The biaxial strain in the (10-10) plane at which TiMoCN (P3m1) reaches a given mean nearest-neighbour distance

At which biaxial strain in the (10-10) plane does the mean nearest-neighbour distance of TiMoCN (P3m1) reach 2.141 Å, within 0.002 Å? Calculations with PET-OMAD-S in UPET answer this. Only a discrete set of settings can be examined here, namely -3.6, -2.4, -1.2 and 0 %.

The first run, at -1.2 %, gives 2.128 Å. The value so far is too low. Since stretching a crystal usually moves its atoms apart, the next setting lies on the side that corrects this, and it is 0 %. It gives 2.142 Å.

The result meets the target of 2.141 Å within the tolerance, which ends the search after two runs. An interpolation between the runs places the exact value of 2.141 Å at about -0.09 %.